To find the crystal among 10 crystals of space group P4/mmm that contain oxygen whose minimum direct gap is 2.574 eV, within 0.050 eV, the candidates were calculated one by one with VASP at the PBE level.

From earlier calculations, the formation energy is available for every candidate, as shown in the following table.

| candidate | formation energy (eV/atom) |
|---|---|
| Sr3Hf2SnO9 | -2.9830 |
| Ca2ZrSnO6 | -2.6216 |
| Ti2SiPbO6 | -2.0417 |
| Ba4ZrHfPb2O12 | -2.4981 |
| ZrHfPb2O6 | -2.5081 |
| Ca2Hf3PbO9 | -3.0300 |
| LuYGa2O6 | -2.3765 |
| KTi2BiO6 | -2.4000 |
| LaLuSc2O6 | -3.1375 |
| ScTaSn2O6 | -2.2389 |

For crystals of space group P4/mmm that contain oxygen, earlier results indicate that a higher formation energy usually goes together with a smaller minimum direct gap. This helped in deciding which candidate to try.

The search begins with KTi2BiO6, for which the calculation gives 2.162 eV. This is too low, so the next candidate should have a lower formation energy: ZrHfPb2O6, with a formation energy of -2.5081 eV/atom, which gives 2.356 eV. According to a straight line through the last two results, a formation energy of about -2.6296 eV/atom should meet the target. The closest of the remaining crystals is Ca2ZrSnO6, with -2.6216 eV/atom, which gives 2.914 eV. Because none of the untried candidates has a formation energy between -2.6216 eV/atom and -2.5081 eV/atom, which is where the results and the search rule place the wanted crystal, we stopped after three runs. The closest value belonged to ZrHfPb2O6, namely 2.356 eV.